## The maximum zone-centre phonon frequency without LO shift of crystals of the CsCl type that contain cobalt and the search for a prescribed value

A maximum zone-centre phonon frequency without LO shift of 194.72 cm⁻¹, within 5.00 cm⁻¹, is to be found among 8 crystals of the CsCl type that contain cobalt. Calculations with SevenNet-0 in SevenNet are carried out for one candidate at a time.

The table below lists the mean nearest-neighbour distance of the candidates, as obtained in earlier calculations.

<table>
<tr><th>candidate</th><th>mean nearest-neighbour distance (Å)</th></tr>
<tr><td>CoCu</td><td>2.4607</td></tr>
<tr><td>TiCo</td><td>2.5795</td></tr>
<tr><td>CoSi</td><td>2.4102</td></tr>
<tr><td>HfCo</td><td>2.7322</td></tr>
<tr><td>GaCo</td><td>2.4957</td></tr>
<tr><td>AlCo</td><td>2.4725</td></tr>
<tr><td>CoGe</td><td>2.5247</td></tr>
<tr><td>FeCo</td><td>2.4648</td></tr>
</table>

In earlier results for crystals of the CsCl type that contain cobalt, the maximum zone-centre phonon frequency without LO shift mostly falls as the mean nearest-neighbour distance rises, a larger mean nearest-neighbour distance going with a lower maximum zone-centre phonon frequency without LO shift. This trend guides the selection.

A value of 147.30 cm⁻¹ results for TiCo, the first candidate.

To raise the result, a crystal with a smaller mean nearest-neighbour distance is required, and GaCo, with 2.4957 Å, is selected. It gives 193.42 cm⁻¹.

This crystal meets the target of 194.72 cm⁻¹ within the tolerance and is thus the one that was sought. The search required two runs.